For Ti3Al (P6_3/mmc), the aim is to find the biaxial strain in the (0001) plane at which the mean nearest-neighbour distance comes to 2.78 Å within 0.01 Å. Calculations with PBEsol, carried out in GPAW, settle the matter. The calculations, however, can be carried out only at the settings -2.25, -1.5, -0.75 and 0 %, and the answer must therefore be sought among these values.

We begin at -1.5 %, where the calculation gives 2.76 Å. It is known that stretching a crystal usually moves its atoms apart. With the current value too low, this fixes the side on which the search must continue, and the run with 0 % returned 2.80 Å. On a linear estimate based on the last two runs the target lies at roughly -0.75 %. Of the settings available, -0.75 % comes closest, and there the result is 2.78 Å. This meets the target 2.78 Å within the tolerance, which concludes the search after three runs.